On the pressure required for a given mean nearest-neighbour distance of CdS (zinc blende)

The aim is to find the pressure at which the mean nearest-neighbour distance of CdS (zinc blende) equals 2.54 Å, within a tolerance of 0.01 Å. The calculations use PBE in VASP. The set of settings at which calculations were possible is limited to 0, 2, 4 and 8 GPa.

Calculated at 0 GPa, the value is 2.57 Å.
The search has so far produced a value that is too high. As pressure usually brings the atoms closer together, the next run is made at 4 GPa, which returns 2.52 Å.
Drawing a straight line through the two most recent results suggests about 2.4 GPa. The run is therefore made at 2 GPa, the nearest available setting, and yields 2.54 Å.
With this result inside the tolerance, the search is complete after three runs.